# The Debye temperature of crystals that contain barium and the search for a target value

Among 10 crystals that contain barium, a crystal with a Debye temperature of 311 K is sought, with a tolerance of 6 K. Each candidate is calculated in turn, using PET-OMAD-S in UPET 0.3.1.

The volume per atom of each candidate is known from earlier calculations. The following table lists these values.

| candidate | volume per atom (Å³) |
|---|---|
| BaSi2 (P4_332) | 24.785 |
| BaZnAsF (P4/nmm) | 20.840 |
| Ba2TiMoO6 (P4/mmm) | 12.756 |
| BaO2 (I4/mmm) | 16.188 |
| BaCaPd4Sb4 (I4/mmm) | 23.445 |
| BaSrAl8 (Cmmm) | 22.348 |
| BaSrAlGa3 (P3m1) | 26.898 |
| Ba2Mg4Sb3As (Cm) | 30.306 |
| BaSr2Al3Si3H3 (R3) | 19.063 |
| Ba3CdF8 (Pm-3m) | 17.671 |

The choice of candidates rests on earlier results for crystals that contain barium. In these, the Debye temperature is mostly lower where the volume per atom is larger.

Ba2Mg4Sb3As is calculated first. The result is 251 K. A result that is too low calls for a smaller volume per atom. The candidate BaSrAlGa3 has 26.898 Å³. It yields 261 K. Being below the target, this calls for a candidate with a smaller volume per atom. BaSi2, at 24.785 Å³, gives 314 K. This crystal is therefore the one that was sought.